## Finding the pressure that gives PtSi4 (Ccce) a chosen lattice parameter c

The task here is to find the pressure that brings the lattice parameter c of PtSi4 (Ccce) to 5.5281 Å, with a tolerance of 0.0050 Å. The answer comes from calculations with PET-OMAD-S using UPET. Calculations are available only at the following settings: 0, 2.5, 5 and 7.5 GPa.

Our starting point is 0 GPa, which gives 5.5621 Å. The value so far is too high. Since pressure usually shortens the lattice parameters, the next setting should lie on the side this indicates, so we try 5 GPa. It gives 5.4918 Å.

A straight line through the last two runs reaches the target at about 2.4 GPa. The nearest available setting is 2.5 GPa, which gives 5.5260 Å. This is within the tolerance of the target, so the search ends here.